Here the question is at what share of Ta replaced by Nb the band gap of TaNO (C2/m) comes to 1.70 eV within 0.02 eV, and it is answered by PBEsol calculations run in VASP. At 0, 25, 75 and 100 %, and at no other setting, runs could be performed.

Starting at 75 %, the calculation yields 1.79 eV. With the result too high and no direction yet known, a second calculation at 100 % gives 1.71 eV. Since this is within the tolerance, no further runs are needed, and the search is complete after two runs.